Matching a required elastic constant C33 within crystals of four elements

The task is to find which of 13 crystals of four elements has an elastic constant C33 of 444.40 GPa, within 30.00 GPa. We calculate the elastic constant C33 one candidate at a time with PET-OMat-S in UPET 0.3.1.

For each candidate, the mean nearest-neighbour distance is known from earlier calculations and appears in the following table.

\begin{tabular}{lrr}
\hline
candidate & structure & mean nearest-neighbour distance (Å) \\
\hline
Ni4CuAgSn2 & P4/mmm & 2.6068 \\
ZrHfTi2Re8 & P3m1 & 2.7207 \\
AlGaIn2Sb4 & P3m1 & 2.7591 \\
Mg2NbAlS6 & R3 & 2.3904 \\
AlIn6Sb5As2 & R3m & 2.7435 \\
NbW2C2N & P3m1 & 2.1979 \\
TiWPS & P-6m2 & 2.4548 \\
TiWMoC2 & R3m & 2.1161 \\
Si5Ge3Sn3C5 & R3m & 2.0917 \\
LaSmSb2Te2 & P4mm & 3.1859 \\
Ta2Nb2VN5 & P-6m2 & 2.1995 \\
Mn3Zn2Co6Sb & P-3m1 & 2.4432 \\
AlInBN3 & P3m1 & 1.7741 \\
\hline
\end{tabular}

Earlier results for crystals of four elements show that a larger mean nearest-neighbour distance mostly goes with a lower elastic constant C33. This guides the choice of the next candidate.

1. First, Mg2NbAlS6 yields 70.21 GPa.
2. Below target. Next comes Si5Ge3Sn3C5, with a smaller mean nearest-neighbour distance (2.0917 Å), and the result is 237.58 GPa.
3. That is too low, so the next candidate has a smaller mean nearest-neighbour distance: AlInBN3, at 1.7741 Å. It gives 432.16 GPa.

This crystal meets the target of 444.40 GPa, so the search ends after three runs.